Among 9 crystals of space group Pmmm, which one reaches a formation energy of -0.887 eV/atom, within 0.100 eV/atom? Candidates are calculated one by one with PBEsol in Quantum ESPRESSO.

From earlier calculations, the mean nearest-neighbour distance of each candidate is already known:

```
candidate    mean nearest-neighbour distance (Å)
BaMgZrHfO6                                 2.217
CoNiCuPt                                   2.555
SrTiSnPbO6                                 2.132
CoNi2W                                     2.432
Na3InO2                                    2.255
Ti3NbSi2Ge2                                2.595
Si2SnCO8                                   1.770
Ta2NbVS8                                   2.378
Ni3Au                                      2.457
```

To pick the next candidate, it helps that earlier results for crystals of space group Pmmm show the formation energy mostly rising with the mean nearest-neighbour distance: a larger mean nearest-neighbour distance tends to mean a higher formation energy.

1. For Si2SnCO8, the first candidate, the calculation gives -1.364 eV/atom.
2. With the last result too low, SrTiSnPbO6 follows (mean nearest-neighbour distance 2.132 Å, which is larger), and it gives -2.341 eV/atom.
3. Here SrTiSnPbO6 breaks the rule of thumb, moving away from the target, so more than mean nearest-neighbour distance matters. To bring the value up, Ni3Au is next, as its mean nearest-neighbour distance is larger (2.457 Å). The result is 0.094 eV/atom.
4. Based on a straight line through the previous two results, a mean nearest-neighbour distance of about 2.326 Å should do it. That makes Ta2NbVS8 (2.378 Å) the best choice left, and it gives -0.924 eV/atom.

This crystal matches -0.887 eV/atom within tolerance, which ends the search.